We look for the pressure that brings the change in volume per atom of LaAs (rock salt) to −4.046 %, allowing a deviation of 0.200 %. The runs are PBE calculations carried out in Quantum ESPRESSO. Here the available settings are 1, 2, 3 and 4 GPa, and results exist for no others.

Starting at 4 GPa, the result is −5.317 %.

We started at one end of the available settings, and the value there is too low. Only the settings on the opposite side can help, so the next run uses 2 GPa and yields −2.834 %.

The linear estimate from the last two runs is about 3.0 GPa, so the next run is at the nearest available setting, 3 GPa. It gives −4.117 %.

That is close enough to the target, and the search is complete after three runs.